### Finding the biaxial strain in the (001) plane at which ZrTaNbN3 (Imm2) reaches a target density

Using r2SCAN in VASP, we search for the biaxial strain in the (001) plane at which the density of ZrTaNbN3 (Imm2) equals 9.977 g/cm³ to within 0.020 g/cm³. Here the choice is limited: a run can be performed at -1.2, 0, +1.2 and +2.4 %, and at no other setting.

The search opens with a run at 0 %, which gives 10.066 g/cm³.

So far the result is too high. Physics tells us that stretching a crystal usually lowers its density, and following that hint we move to +1.2 %, where the value comes out at 9.967 g/cm³.

This meets the target of 9.977 g/cm³ within the tolerance, which brings the search to an end.

To reach exactly 9.977 g/cm³, interpolation between the runs indicates a setting of about +1.08 %.